Using MACE-MPA-0 in MACE, we calculate the density of 13 crystals of space group C2/m one at a time until we find one at 11.78 g/cm³, within 0.30 g/cm³.

The candidates and their known mean atomic mass are listed in the table.

```
candidate   mean atomic mass (u)
Zn2Al5                     37.95
ZnCd2O3                    56.37
VO2                        27.65
HfMo3N4                    65.30
Fe7Co                      56.23
TiMo7                      89.94
Sc3Al2BN6                  23.64
PdRu                      103.75
Co2Rh                      73.59
ZrWSn2S8                   64.08
Mg6ZnCdSe8                 59.71
NaLi2Bi3S6                 71.35
AlGa4N5                    37.59
```

Earlier results for crystals of space group C2/m show that those with a higher mean atomic mass mostly have a higher density. We use this to guide the choice of candidates.

1. For the first candidate, ZnCd2O3, the result is 7.52 g/cm³.
2. This falls short of the target. A candidate with a higher mean atomic mass is needed, and TiMo7, with a mean atomic mass of 89.94 u, gives 9.47 g/cm³.
3. Too low. We therefore moved to a higher mean atomic mass and took PdRu, with 103.75 u. It yields 11.96 g/cm³.

The result lies close enough to 11.78 g/cm³, which makes this crystal the one we wanted. The search ended after three runs.